Net spin moment per atom of films with (11-20) faces: search for a target value

Among 12 films with (11-20) faces, one with a net spin moment per atom of 1.543 μB (tolerance 0.060 μB) is sought. Each candidate is calculated in turn at the r2SCAN level in VASP. The calculations were performed on structures previously relaxed with PBE. Values of density of states near the Fermi level for each candidate, from earlier calculations, are listed below.

\begin{tabular}{lrrr}
\hline
candidate & crystal structure & film & DOS within 0.2 eV of the Fermi level (states/eV per atom) \\
\hline
CoCu(11-20) & R-3m & 7.5 Å & 0.62 \\
FeCo(11-20) & WC type & 6.2 Å & 0.68 \\
CoNiPd(11-20) & P3m1 & 5.3 Å & 0.89 \\
FeNi(11-20) & R-3m & 5.0 Å & 0.95 \\
Co2Pd(11-20) & CdI2 type & 6.6 Å & 0.83 \\
CdNiSe2(11-20) & R3m & 4.1 Å & 0.45 \\
FePd(11-20) & R-3m & 5.4 Å & 0.67 \\
AlCoAg(11-20) & P3m1 & 4.2 Å & 0.60 \\
Co2Ir(11-20) & CdI2 type & 6.6 Å & 0.97 \\
TiIn(11-20) & WC type & 9.3 Å & 0.65 \\
Ti5Se2S3(11-20) & – & 8 Å, Se at the surface & 0.34 \\
PrHg2(11-20) & P6/mmm & 5.1 Å & 1.59 \\
\hline
\end{tabular}

For films with (11-20) faces, earlier results indicate that a higher density of states near the Fermi level mostly goes with a larger net spin moment per atom. The next candidate is chosen on this basis. The search starts with AlCoAg(11-20), which gives 0.646 μB. Since the value is below the target, Co2Ir(11-20) is chosen next for its higher density of states near the Fermi level of 0.97 states/eV per atom. It yields 1.510 μB. This crystal is the one sought, and the search ends.